## Crystals that contain molybdenum screened for a given maximum zone-centre phonon frequency without LO shift

This search went through 14 crystals that contain molybdenum to find one with a maximum zone-centre phonon frequency without LO shift of 187.57 cm⁻¹, within 30.00 cm⁻¹, with the maximum zone-centre phonon frequency without LO shift obtained for each candidate in turn from PET-MAD-S 1.6 calculations in UPET.

The known mean atomic mass of each candidate is given below.

| candidate | mean atomic mass (u) |
|---|---|
| Ti3MoSi3Ge (Pm) | 49.6 |
| HfTaW2Mo2 (Imm2) | 153.2 |
| HfMoN2 (P-3m1) | 75.6 |
| ZrMoCN (P-3m1) | 53.3 |
| TaMo2 (P-3m1) | 124.3 |
| Zr3HfMo2N6 (P-3m1) | 60.7 |
| MoSi2 (P6_222) | 50.7 |
| Ca2WMoO8 (I-4) | 40.7 |
| TiMoSi2 (Pmmm) | 50.0 |
| WMo2Se9 (P-3m1) | 90.5 |
| MoTeSe (Pmn2_1) | 100.8 |
| TaMo5 (P2/m) | 110.1 |
| Nb3Mo3C2N4 (P-3m1) | 53.9 |
| Ti2MoSi2C5 (R3m) | 30.8 |

For crystals that contain molybdenum, earlier results had shown that the mean atomic mass and the maximum zone-centre phonon frequency without LO shift mostly moved in opposite directions, with a higher mean atomic mass giving a lower maximum zone-centre phonon frequency without LO shift. We relied on this when choosing. First, MoTeSe was calculated, giving a maximum zone-centre phonon frequency without LO shift of 260.36 cm⁻¹. Because the last result was too high, TaMo2, with a higher mean atomic mass of 124.3 u, was calculated next and gave 190.57 cm⁻¹. This was the crystal in question, found after two runs.